My goal was to find, among 11 crystals of three elements, one whose band gap comes to 0.50 eV within 0.02 eV. I ran OFR2 calculations in VASP for one candidate at a time. All structures had been relaxed with r2SCAN+rVV10 first, and I used them as they were.

Here are the candidates with their mean atomic mass, which I had beforehand:

| candidate | structure | mean atomic mass (u) |
|---|---|---|
| GePb5O8 | P-1 | 88 |
| Sc2Te2Se | R-3m | 85 |
| ZrVSe4 | P2/m | 76 |
| ZrHfSe4 | P2/m | 98 |
| Al2Ge2S5 | P-3m1 | 40 |
| As2Te2Se | R-3m | 97 |
| Ga2Ge2S5 | P-3m1 | 49 |
| Bi2Te2Se | R-3m | 150 |
| SnSb2Te4 | R-3m | 125 |
| ZrTiSe4 | P2/m | 76 |
| ZrCrSe4 | P2/m | 77 |

I chose with one rule in mind: for crystals of three elements, earlier results show the mean atomic mass and the band gap mostly rise together, so a higher mean atomic mass points to a larger band gap. First up was Ga2Ge2S5, at 0.00 eV. As the last result was too low, the search moved to a higher mean atomic mass and took ZrVSe4 (76 u), giving 0.00 eV. That was too low. I tried As2Te2Se next, with a mean atomic mass of 97 u, which is higher, and found 0.49 eV. That makes this the crystal I was after, matching 0.50 eV closely enough.